### Finding the pressure at which Cs2LiSbI6 (Fm-3m) reaches a set density

Question: at which pressure does the density of Cs2LiSbI6 (Fm-3m) reach 4.8 g/cm³, within 0.1 g/cm³? I answer it with r2SCAN calculations in the unnamed plane-wave code. My calculations are restricted to 0, 1.5, 3 and 6 GPa, so the answer has to come from those runs.

The first setting I try is 0 GPa. Result: 4.4 g/cm³.
The value so far is too low. Since pressure raises the density, I moved to 1.5 GPa, which gives 4.8 g/cm³.
That is within the tolerance, so I stop here after two runs.